At what share of Si replaced by C does the density of Si3GeSn2N8 (Pm) come to 4.814 g/cm³, within 0.030 g/cm³? Calculations with PBE in Quantum ESPRESSO answer this. Results are available solely for 0, 33.3, 66.7 and 100 %.

Run one, at 66.7 %, gives 4.931 g/cm³.

To learn which way lowers the value, which is too high, a second run at 33.3 % follows, with 4.807 g/cm³.

The search ends at 33.3 %, where the value of 4.807 g/cm³ meets the target.

The exact target of 4.814 g/cm³ corresponds, by interpolation, to about 35.2 %.